This search looks among 10 crystals of space group R3m that contain oxygen for a minimum direct gap of 0.79 eV, within 0.10 eV, calculating one candidate at a time with SCAN in VASP 6.6.1. Relaxation of the structures had been done with r2SCAN in advance.

Each candidate's mean atomic mass is known beforehand and shown in the table below.

```
candidate,mean atomic mass (u)
Zn3GaInO6,43.33
Zn3AlInO6,39.45
MgZn2CdO4,41.43
Al2O3,20.39
ZrSnPb2O6,72.03
ScGe3H3O6,27.84
ScZn3InO6,41.08
ScZnGaO4,34.87
ScH3C3O6,13.85
ZnCdO2,52.45
```

Earlier results for crystals of space group R3m that contain oxygen show that those with a higher mean atomic mass mostly have a smaller minimum direct gap, and this guides the choice. The first candidate is Al2O3, with a minimum direct gap of 5.02 eV. Too high. Next comes ZnCdO2, whose mean atomic mass is higher at 52.45 u, and it gives 0.28 eV. The last two results, joined by a straight line, suggest a mean atomic mass near 49.00 u. Next is Zn3GaInO6 (43.33 u), the closest remaining, with 0.80 eV. Here the result falls within the tolerance, identifying this crystal as the one looked for.